At which pressure does the lattice parameter c of Si5SnC4 (R3m) come to 48.2005 Å, within 0.0400 Å? Calculations with rev-vdW-DF2, run in VASP, are used to find out. The settings open to calculation are limited to 0, 1.5, 3 and 4.5 GPa.

Starting at 0 GPa, the result is 48.7875 Å. At this stage the result is too high. It is known that pressure usually shortens the lattice parameters, so the search moved to 1.5 GPa, which gave 48.4284 Å.

A straight line through the last two runs reaches the target at about 2.5 GPa. The nearest available setting is 3 GPa, which gives 48.1842 Å. The result is within the tolerance, and no further runs are needed.